**A search of films that contain selenium for a prescribed electron affinity**

The aim is to identify, among 13 films that contain selenium, a crystal with an electron affinity within 0.04 eV of 4.69 eV. The electron affinity is obtained with LDA in CP2K 2026.2 for a single candidate at a time. All structures used here were first relaxed with PBE.

For each of the candidates, the band gap is already known from previous calculations and is shown below.

```
candidate             crystal structure    film  band gap (eV)
Ga2SeS2(100)                       Imm2   5.6 Å            1.5
GaCuSe2(110)                      I-42d   6.0 Å            0.8
ZnCdSeS(11-20)                     P3m1   6.1 Å            1.9
MgZnSe2(11-20)                      R3m  12.4 Å            1.8
GaInTeSe(100)                        C2   4.2 Å            1.2
Cd5Te3Se2(010)                       Cm   9.1 Å            1.3
In2SeS(100)                      Pmn2_1   4.1 Å            1.0
Mg2Zn3SnSe3S3(10-10)               P31m  12.1 Å            1.4
Sc2GeTe3Se(100)                    Imm2   5.8 Å            0.9
Zn2Hg2TeSe2S(11-20)                 R3m   4.3 Å            1.7
Sc4Se2SO3(100)                       C2   4.4 Å            1.6
Cs2Rb2Se3S3(010)                     Cm   8.0 Å            1.1
ZnCd3Se2S2(010)                      Cm  10.4 Å            1.3
```

The choice follows a trend seen in earlier results for films that contain selenium, in which a larger band gap mostly goes with a smaller electron affinity.

For Mg2Zn3SnSe3S3(10-10), the first candidate, the calculation yields 3.70 eV. A smaller band gap is called for, as the last value was too low. For GaCuSe2(110), with a band gap of 0.8 eV, the calculation gives 4.70 eV. This crystal therefore meets the requirement, and the search ends.